## Screening of crystals that contain gallium for a given formation energy

Among 10 crystals that contain gallium, a crystal with a formation energy of −0.2088 eV/atom, within 0.0300 eV/atom, is sought. Candidates are calculated one after another with PET-MAD-S 1.6+D3(BJ), using UPET. The volume per atom of each candidate is known from earlier calculations and is listed below.

```
candidate    structure  volume per atom (Å³)
GaInSb2             Cm                31.392
Ga8P5N3          I-4m2                16.419
Sc4GaN5            R3m                13.662
Ga2PN           Pmc2_1                15.201
AlGa4Sb3AsP         Cm                25.349
Ga3In3Sb2N4         Cm                17.627
GaIn2As2P        I-4m2                25.238
Al5GaP6           P3m1                20.257
AlGaIn2P4         Pmm2                22.591
Al2GaBN4            Cm                 9.317
```

For crystals that contain gallium, the formation energy is mostly higher where the volume per atom is larger, according to earlier results. This relation informs the selection.

1. The first calculation concerns Al2GaBN4. Its formation energy comes out at −0.9280 eV/atom.
2. Since the value falls short of the target, the next candidate should have a larger volume per atom. The calculation for Al5GaP6, whose volume per atom is 20.257 Å³, gives −0.6777 eV/atom.
3. Because the result lies below the target, the choice falls on a crystal with a larger volume per atom, namely AlGa4Sb3AsP (25.349 Å³). The calculated value is −0.2960 eV/atom.
4. To bring the result up, a candidate with a larger volume per atom is needed. The next calculation is for GaInSb2, with a volume per atom of 31.392 Å³, and gives −0.1785 eV/atom.

The search was closed after four runs. The range in which the sought volume per atom should lie, 25.349 Å³ to 31.392 Å³, was inferred from the accumulated results and the guiding rule. No untried candidate falls within it. The closest result was −0.1785 eV/atom, obtained for GaInSb2.